We look for the biaxial strain in the (001) plane at which the density of Mn3Al (I4/mmm) reaches 6.623 g/cm³ within 0.005 g/cm³, and answer this with PBEsol calculations in Quantum ESPRESSO. The available settings are -2, -1, 0, +1 and +2 %, and no others.

The search begins at 0 %, where the result is 6.655 g/cm³. So far the result is too high, and stretching a crystal usually lowers its density. The search therefore continues with +1 % and obtains 6.636 g/cm³. A straight line through the last two runs reaches the target at about +1.7 %. The nearest available setting is +2 %, and it gives 6.623 g/cm³. This is close enough to the target of 6.623 g/cm³, which ends the search after three runs.